Which biaxial strain in the (001) plane gives CdCu2SnO4 (C2/m) a volume per atom of 14.002 Å³, within 0.020 Å³? Each run is an r2SCAN calculation in VASP. Runs are limited to -1.5, -0.75, 0, +0.75 and +1.5 %.

Run 1 at +1.5 % yields 14.183 Å³. The value so far is too high. Since stretching a crystal usually gives it more volume, the next setting is 0 %, which gives 13.996 Å³. That lies close enough to the target of 14.002 Å³, and the search stops here after two runs. Between the runs, an interpolation puts exactly 14.002 Å³ at about +0.048 %.